This section determines the biaxial strain in the (110) plane at which the minimum direct gap of ZrSO (P4/nmm) reaches 0.682 eV, within 0.004 eV, using LDA calculations in CP2K. Before these calculations, the structures had been relaxed using r2SCAN. Calculations are available only at the settings -3.6, -2.4, -1.2 and 0 %.

At 0 %, the initial run gives 0.772 eV.

The value from the first run, made at the end of the available range, is too high. The search accordingly moves to the settings that remain on one side, beginning with −2.4 %, which gives 0.702 eV.

By a linear estimate through the last two points, the target lies at about −3.1 %. The next run therefore uses −3.6 % and gives 0.682 eV.

This value lies within the tolerance of the target, so the search stops here.

The runs described above are listed below in the order in which they were performed.

```
strain (%)  minimum direct gap (eV)
0                             0.772
−2.4                          0.702
−3.6                          0.682
```